## Choice of biaxial strain in the (100) plane for a required mean nearest-neighbour distance in Cd3HgSe4 (Pm)

Task: find the biaxial strain in the (100) plane at which the mean nearest-neighbour distance of Cd3HgSe4 (Pm) reaches 2.6477 Å, within 0.0020 Å. Calculations use r2SCAN in VASP 6.6.1. Runs are possible at -3.6, -2.4, -1.2 and 0 % only.

First run, at 0 %: 2.6601 Å.

The value so far is too high. Since stretching a crystal usually moves its atoms apart, the next setting is -1.2 %. It gives 2.6477 Å. The target was 2.6477 Å. This result is within the tolerance, so the search stops.